Finding the share of As replaced by P that gives AlInBiAs (R3m) a chosen volume per atom

We want the share of As replaced by P at which AlInBiAs (R3m) has a volume per atom of 30.760 Å³, give or take 0.080 Å³, and find it with PBE in the unnamed code. Only the settings 0, 33.3, 66.7 and 100 % are available for runs.

The search begins with a run at 100 %, giving 29.636 Å³.
The first setting tried sits at the edge of the range, and the result was too low. Only settings on one side are left to try. 33.3 % comes next and yields 30.751 Å³.
The result lies within the tolerance, which ends the search after two runs.